Calculations with PBE in Quantum ESPRESSO 7.5 determine at which thickness of a film with (010) faces the density of states near the Fermi level of MoP2 (Cmc2_1) comes to 0.227 states/eV per atom within 0.008 states/eV per atom. The available settings are limited to 5.6, 11.2, 16.8 and 22.5 Å.

Our starting point is 11.2 Å, with a result of 0.262 states/eV per atom.

This is too high, and a single run does not show which way to go, so we add a run at 5.6 Å. It gives 0.590 states/eV per atom.

Reversing direction, we calculate at 22.5 Å and find 0.226 states/eV per atom.

This satisfies the tolerance, and the search concludes.